Among 11 crystals that contain phosphorus, we look for one with a minimum direct gap of 0.48 eV, within 0.10 eV. The minimum direct gap is calculated with PBE in CP2K for one candidate after another. The atomic positions and cell shapes come from an earlier relaxation with PBEsol.

The table below lists the mean atomic mass of each candidate, which is already known.

```
candidate     structure  mean atomic mass (u)
BaZrP2O8          P-3m1                 34.87
TaNb2PO10           P-4                 39.84
In3AsP2              Cc                 80.22
K4CuAgP2           C2/m                 48.72
GaIn2P3              Cm                 65.38
AlGa4P5             I-4                 46.07
Al6Sb3As2P           Cm                 59.00
AlInP2              R3m                 50.94
Al4GaP5             R3m                 33.25
B2PN              P-4m2                 16.65
BP          zinc blende                 20.89
```

Among crystals that contain phosphorus, a higher mean atomic mass has mostly gone together with a smaller minimum direct gap in earlier results, and this guides our choice.

Starting with Al4GaP5, we obtain 2.19 eV. Too high, then, and so the next candidate should have a higher mean atomic mass. We take Al6Sb3As2P (59.00 u) and find 0.44 eV. That is close enough to the target of 0.48 eV, so this crystal is our answer.